At which pressure does the density of CoRh (P4/mmm) reach 11.0 g/cm³, within 0.1 g/cm³? RPBE calculations in VASP are used to find out. Calculations are available only at 0, 3, 6 and 12 GPa.

The first run, at 0 GPa, gives 10.4 g/cm³. The search moves to 6 GPa, because the value is too low and pressure raises the density. The result there is 10.7 g/cm³. A linear estimate from the last two points gives about 12.0 GPa. The closest setting available, 12 GPa, gives 11.0 g/cm³. With the result this close to 11.0 g/cm³, within the tolerance, no further runs are needed. The search took three runs.

The table gives every run in the order of execution.

| pressure (GPa) | density (g/cm³) |
|---|---|
| 0 | 10.4 |
| 6 | 10.7 |
| 12 | 11.0 |